### A target density among crystals of space group Amm2 that contain nickel

Among 12 crystals of space group Amm2 that contain nickel, one with a density of 5.660 g/cm³ is sought, within 0.300 g/cm³. The candidates are calculated one by one with PBE in GPAW.

The table below gives the known mean atomic mass of every candidate.

| candidate | mean atomic mass (u) |
|---|---|
| NiWSi | 90.21 |
| Zr2HfNi3 | 89.50 |
| MnFeCoNi | 57.10 |
| LaCeNi5Cu5 | 74.19 |
| Fe3CoNi2P3 | 48.53 |
| TiNiSi4 | 36.48 |
| Ni2Pt4Si3 | 109.11 |
| NiPd5Si2Ge | 79.95 |
| Ni3Ru7 | 88.36 |
| Ni2Pt4Ge3 | 123.96 |
| La2Ni5Cu5 | 74.08 |
| AlNi | 42.84 |

Earlier results for crystals of space group Amm2 that contain nickel show a trend. Those with a higher mean atomic mass mostly have a higher density. This trend guides the choice of candidates.

The search starts with Ni3Ru7. The result is 11.308 g/cm³.

The value exceeds the target. The search moves to a lower mean atomic mass. AlNi has 42.84 u and gives 5.704 g/cm³.

This crystal reaches 5.660 g/cm³ within the tolerance. The search stops here.